Using EAM in LAMMPS, I look for the share of Ni replaced by Pt at which the lattice parameter a of Ta2Ni (I4/mcm) equals 6.27 Å, within 0.01 Å. You can choose among 0, 25, 50, 75 and 100 %, since these are the settings at which runs can be done.

The first calculation is at 25 %. It gives 6.19 Å. I am below the target and do not yet know in which direction to go. At 50 % I get 6.27 Å. Close enough: the search finishes here, after two runs in total.